At which strain along [010] under uniaxial stress does the transverse strain of MgZnHgTe3 (Imm2) come to -0.640 %, within a tolerance of 0.070 %? To answer this, a series of PBEsol calculations was run in VASP. Calculations are available only at -2, -1, +1 and +2 %, so the answer can be given only in terms of these settings.

The first run, at +1 %, gives -0.333 %.

The value obtained so far is too high, and since a crystal that is stretched in one direction usually shrinks across it, the next run was placed at +2 %, which gave -0.669 %. This lies within the tolerance of the target, and the search therefore ends here.